# Searching crystals that contain selenium for a given band gap

This part of the data set asks which of 13 crystals that contain selenium has a band gap of 1.431 eV, within 0.090 eV. The band gap is calculated for one candidate at a time with r2SCAN in GPAW. Before these calculations, all structures were relaxed with a different method, PBEsol. Each candidate's mean atomic mass was available from the start and is listed below.

| candidate | structure | mean atomic mass (u) |
|---|---|---|
| Hg4Te2SeS | Pm | 146 |
| Pb2SeS | P4/mmm | 131 |
| WSe3 | ReO3 type | 105 |
| Zn4TeSe2S | Pm | 72 |
| ZnPbTeSe | P3m1 | 120 |
| MgZnSeS | P3m1 | 50 |
| Al4FeHgSe8 | F-43m | 71 |
| RhSb2Se8 | P-1 | 89 |
| Zn4SeS3 | Amm2 | 55 |
| MgHgTeSe | P3m1 | 108 |
| ZnWSe4 | Pnc2 | 94 |
| ZrHfSe4 | P-4m2 | 98 |
| BeCd3SeS3 | P3m1 | 65 |

Among crystals that contain selenium, earlier results suggest that the band gap mostly falls as the mean atomic mass rises. The search uses this to choose the next candidate.

1. The search starts with Al4FeHgSe8, whose band gap turns out to be 0.000 eV.
2. Too low, so the next choice is MgZnSeS, whose mean atomic mass is lower (50 u). The result is 2.315 eV.
3. By a linear estimate from the last two results, the target corresponds to a mean atomic mass near 58 u. The closest remaining candidate is Zn4SeS3 (55 u), which yields 2.364 eV.
4. The result for Zn4SeS3 moved away from the target, against the rule of thumb. So the mean atomic mass is not all that counts, and the search continues. To bring the result down, the search picks a crystal with a higher mean atomic mass: BeCd3SeS3 (65 u). It gives 1.490 eV.

This is the crystal that was looked for, found after four runs.